**Control of the biaxial strain in the (0001) plane to set the density of ScAl2N3 (P3m1)**

Objective: the biaxial strain in the (0001) plane at which ScAl2N3 (P3m1) has a density of 3.31 g/cm³, to within 0.01 g/cm³. Method: PBE as implemented in ABINIT 10.8.3. Calculations are available only at the following settings: -1, 0, +1 and +2 %.

The first run, at 0 %, gives 3.26 g/cm³. It is known that stretching a crystal usually lowers its density. As the value so far is too low, the search moves to -1 %, which gives 3.31 g/cm³. As this is within tolerance of the target value, no further runs are needed.